**W2TeS3 (P3m1): setting the transverse strain by strain along [1-100] under uniaxial stress**

Target: a transverse strain of −0.104 % for W2TeS3 (P3m1), within 0.020 %. The setting varied is strain along [1-100] under uniaxial stress, and each run uses rev-vdW-DF2 in VASP. Only the following settings can be calculated: -1, -0.5, +0.5 and +1 %.

First run: 0.185 % at −1 %. Because a crystal that is stretched in one direction usually shrinks across it, a value that is too high points towards +0.5 %. That setting yields −0.090 %. That is close enough to −0.104 %, and the search finishes here.